We calculate the formation energy of 10 crystals of space group I-42d one by one with rMS-RPBEl in VASP until one lands within 0.030 eV/atom of -0.130 eV/atom.

The table below lists the volume per atom of each candidate from earlier calculations.

| candidate | volume per atom (Å³) |
|---|---|
| GeSn3 | 25.239 |
| LiBS2 | 15.096 |
| CdSiAs2 | 24.381 |
| Sn3Bi | 28.965 |
| InSn3 | 27.276 |
| SiSnAs2 | 24.124 |
| SiSn3 | 24.473 |
| AlAgS2 | 21.694 |
| AgBS2 | 16.319 |
| Sn3Sb | 27.791 |

Among crystals of space group I-42d, those with a larger volume per atom mostly have a higher formation energy, according to earlier results. We use this to choose the next candidate.

Starting with Sn3Bi, we obtain 0.022 eV/atom. Too high. The next choice is InSn3, with a smaller volume per atom of 27.276 Å³, and it returns 0.010 eV/atom. That is too high, so the next candidate has a smaller volume per atom: GeSn3, at 25.239 Å³. It gives 0.067 eV/atom. The result for GeSn3 moves away from the target, against the rule of thumb, so volume per atom is not the only factor. The search continues. To bring the value down, we pick a crystal with a smaller volume per atom, AlAgS2 at 21.694 Å³. It gives -0.701 eV/atom. A straight line through the last two results puts the target at a volume per atom of about 24.330 Å³. The closest remaining candidate is CdSiAs2, at 24.381 Å³, and it gives -0.119 eV/atom. This crystal satisfies the target of -0.130 eV/atom within the tolerance, and the search closes after five runs.